Finding the share of Fe replaced by Co at which FeMoB (P-62m) reaches a set net spin moment per atom

This search concerns FeMoB (P-62m): which share of Fe replaced by Co gives a net spin moment per atom of 0.203 μB, within 0.020 μB? Each run is a PBEsol calculation in VASP 6.6.1. We can only run the calculations at 0, 33.3, 66.7 and 100 %.

At 0 %, the first result is 0.412 μB. The value from the first run, made at the extreme setting, is too high. With only one direction left, we take 33.3 % next. The result is 0.299 μB. From the last two runs, a linear estimate points to 62 %. Rounding to the nearest available setting, we run at 66.7 % and obtain 0.204 μB. This meets the target of 0.203 μB within the tolerance. The search is complete.